The question was what share of Na replaced by Li brings the density of NaRhO2 (R-3m) to 6.122 g/cm³, give or take 0.006 g/cm³. I searched for the answer with r2SCAN in the unnamed code. Runs are possible only at 0, 33.3, 66.7 and 100 %.

My first run, at 0 %, gave 6.104 g/cm³. The value from my first run was too low, and that run had used the last setting available in that direction. That left one side only, so I tried 33.3 % and got 6.119 g/cm³. Close enough to the target, so I stopped here.